Goal: find the share of Ti replaced by Hf at which Ti3Ir (Pm-3n) has a distance to the site's neighbours of 2.9570 Å (±0.0004 Å). All runs used PET-OMat-S in UPET. Runs are only available at 0, 4.17, 8.33 and 16.67 %.

Starting at 8.33 %: 2.9560 Å.

Too low. With one point the direction is unclear, so a second run at 16.67 % gives 2.9570 Å. That meets the target of 2.9570 Å within the tolerance, so no further runs are needed.